# Screening crystals of space group Fm-3m by band gap

Problem: which of 14 crystals of space group Fm-3m has a band gap of 2.736 eV, within 0.300 eV? The band gap is calculated with GLLB-SC in GPAW, one candidate at a time. The structures used here are those relaxed with PBE.

For each candidate, the mean atomic mass is already available:

| candidate | mean atomic mass (u) |
|---|---|
| K2AlAgCl6 | 42.57 |
| Tl2SnCl6 | 82.24 |
| K2PtBr6 | 83.63 |
| Rb2SeBr6 | 81.04 |
| K2NaAlF6 | 24.22 |
| Ca2SbPO6 | 32.89 |
| Cs2PtBr6 | 104.48 |
| Cs2KInF6 | 53.37 |
| Sr2TaAlO6 | 47.92 |
| Tl3PBr6 | 112.35 |
| K2PdCl6 | 44.15 |
| Rb2TeCl6 | 56.80 |
| Ba2HfTiO6 | 59.70 |
| Rb2SnBr6 | 85.45 |

Within crystals of space group Fm-3m, earlier results show that candidates with a higher mean atomic mass mostly have a smaller band gap. The next candidate is chosen accordingly.

1. The search begins with Tl2SnCl6, which gives 4.613 eV.
2. Too high. Next is a crystal with a higher mean atomic mass, namely Cs2PtBr6 (104.48 u), which gives 2.662 eV.

Cs2PtBr6 meets the target with 2.662 eV, after two runs.